Which share of Co replaced by Pd gives Co4N (Pm-3m) a maximum atomic spin moment of 1.616 μB, within 0.010 μB? Calculations with PBE, carried out in VASP, settle this. No settings other than 0, 37.5, 50 and 75 % can be run.

Starting at 75 %, the calculation returns 1.224 μB. The first run used an extreme setting, and its value was too low. Only settings on one side therefore remain. The next run uses 50 %. It gives 1.612 μB. This result is within the tolerance. No further run is needed.